For TiO2 (I4_1/amd), the aim is to find the thickness of a film with (001) faces at which the band gap comes to 1.842 eV, within 0.020 eV, using PBE calculations in Quantum ESPRESSO. Only the settings 4.9, 7.3, 9.7 and 12.1 Å were available for the runs.

A first run is made at 7.3 Å and gives 1.568 eV. One run does not reveal in which direction a higher value lies, so a second run is made at 4.9 Å. The result is 1.831 eV. The tolerance is satisfied at this point, which concludes the search.